Using VASP 6.6.1 with ωB97X, we determine the pressure at which the band gap of AgPN2 (I-42d) comes to 8.544 eV, allowing a tolerance of 0.020 eV. Prior to these calculations, the structures were relaxed with r2SCAN. Runs are limited to 0, 4, 8, 12 and 16 GPa, and no intermediate settings are available.

The initial calculation at 16 GPa yields 8.888 eV. A value that is too high at the outermost setting leaves only one direction for the search. The next run therefore used 12 GPa, and the value obtained was 8.812 eV. A straight line through the last two runs reaches the target at about -2.1 GPa. The nearest available setting is 0 GPa, which gives 8.531 eV. The deviation from the target is now within the tolerance. In all, three runs were made.